The share of Se replaced by S at which the lattice parameter a of WMoSe4 (P-6m2) reaches 3.2757 Å, within 0.0060 Å, was sought by calculations at the PBE+D3(BJ) level with VASP 6.6.1. No runs can be carried out except at 0, 25, 50, 75 and 100 %.

Initially, 50 % was used, and 3.2136 Å was obtained. The first value lies below the target. To establish which way to proceed, a second run was carried out at 100 %. The result was 3.1509 Å. The last two results, joined by a straight line, place the target at about 0 %. At 0 %, the nearest setting available, 3.2794 Å was obtained. The tolerance is met, and the search is concluded with three runs in total.